# Dependence of the lattice parameter c of TiSi2 (Fddd) on share of Ti replaced by Hf, with a search for a set value

Calculations with PBE in VASP serve to establish the share of Ti replaced by Hf at which TiSi2 (Fddd) attains a lattice parameter c of 8.84 Å, within 0.02 Å. The available runs are restricted to the settings 0, 25, 50, 75 and 100 %.

The search starts at 100 %, where the result is 8.92 Å.
Because the initial run was made at the extreme setting and its value was too high, the search could continue in one direction only. At 75 % the value is 8.84 Å.
This lies within the tolerance, and the search is complete after two runs.